Candidates: 12 crystals of three elements. Target: a density of 4.54 g/cm³, within 0.30 g/cm³. Method PET-OMat-S, code UPET 0.3.1, one candidate per run. Known values of mean atomic mass for the candidates:

```json
[
  {"candidate": "VGe2B", "structure": "R3m", "mean atomic mass (u)": 51.75},
  {"candidate": "TiAl4W", "structure": "F222", "mean atomic mass (u)": 56.61},
  {"candidate": "BaTiSe3", "structure": "P3m1", "mean atomic mass (u)": 84.42},
  {"candidate": "BaLiAs", "structure": "P-6m2", "mean atomic mass (u)": 73.06},
  {"candidate": "Ni2WSb", "structure": "Heusler", "mean atomic mass (u)": 105.75},
  {"candidate": "ZrHfH2", "structure": "Pmm2", "mean atomic mass (u)": 67.93},
  {"candidate": "Hf6Ga2Re", "structure": "P-62m", "mean atomic mass (u)": 155.18},
  {"candidate": "TiTaCo6", "structure": "P4/mmm", "mean atomic mass (u)": 72.80},
  {"candidate": "Ta2W2Mo", "structure": "Cm", "mean atomic mass (u)": 165.11},
  {"candidate": "Mn3SnC", "structure": "Pm-3m", "mean atomic mass (u)": 59.11},
  {"candidate": "ZrTiO4", "structure": "I4_1/amd", "mean atomic mass (u)": 33.85},
  {"candidate": "AlPtMo6", "structure": "P-4m2", "mean atomic mass (u)": 99.72}
]
```

In earlier results for crystals of three elements, the density is mostly higher when the mean atomic mass is higher. This is used to choose the next candidate.

The first candidate is BaTiSe3, with a calculated density of 5.05 g/cm³. The result exceeds the target. Next is a crystal with a lower mean atomic mass, BaLiAs (73.06 u), which gives 4.39 g/cm³. This is the crystal that was looked for, after two runs.